**Crystals with the rock-salt structure: identification of a crystal with a target band gap**

To identify a crystal with a band gap of 2.6 eV (tolerance 0.3 eV) among 15 crystals with the rock-salt structure, candidates were calculated sequentially with HSE06 in Quantum ESPRESSO 7.5. Structures were taken from a prior relaxation with r2SCAN.

Candidates and their known mean atomic masses:

| candidate | mean atomic mass (u) |
|---|---|
| LiF | 12.97 |
| BaS | 84.70 |
| AgCl | 71.66 |
| MgO | 20.15 |
| KBr | 59.50 |
| SrS | 59.84 |
| AlN | 20.49 |
| AgBr | 93.89 |
| CsCl | 84.18 |
| SrO | 51.81 |
| NaBr | 51.45 |
| NaF | 20.99 |
| LiBr | 43.42 |
| CsBr | 106.41 |
| RbBr | 82.69 |

The selection uses a trend from earlier results for crystals with the rock-salt structure: where the mean atomic mass is higher, the band gap is mostly smaller.

MgO is calculated first and gives 6.6 eV.

Since the value is above the target, SrS is chosen next for its higher mean atomic mass of 59.84 u. It yields 3.5 eV.

A linear estimate from the last two results gives a mean atomic mass of roughly 71.36 u. The closest remaining candidate is AgCl (71.66 u), with a result of 2.4 eV.

This meets the target of 2.6 eV, so the search ends with this crystal after three runs.